### Screening of crystals of space group P3m1 for a target Debye temperature

PET-OMAD-S calculations in UPET are used to identify, among 14 crystals of space group P3m1, a crystal whose Debye temperature equals 434.87 K within 20.00 K. One candidate is calculated at a time.

The mean nearest-neighbour distance of each candidate, as known from earlier calculations, is listed in the following table.

```
candidate	mean nearest-neighbour distance (Å)
Mg3Zn3TeS5	2.380
AgAuI2	2.771
Ga2BSb3	2.452
Ga3Sb2As	2.548
ZnCd3Hg2Se5S	2.574
Pd4Te5Se3	2.613
ZrTa3Al2C2	2.348
Ti2MoCN2	2.097
Ga3SbPN	2.212
InCuAu2Sb	2.705
GaBAs2	2.200
GaBP2	2.072
AlIn2N3	2.028
TiW3C2N2	2.154
```

Candidates are selected on the basis that, for crystals of space group P3m1, earlier results mostly link a larger mean nearest-neighbour distance with a lower Debye temperature.

For Ga3Sb2As, chosen as the starting candidate, the Debye temperature is found to be 256.40 K.

A smaller mean nearest-neighbour distance is sought next because the value is too low, and ZrTa3Al2C2, with a mean nearest-neighbour distance of 2.348 Å, gives 446.16 K.

With this value, the target of 434.87 K is reached, and this crystal was taken as the answer after two runs.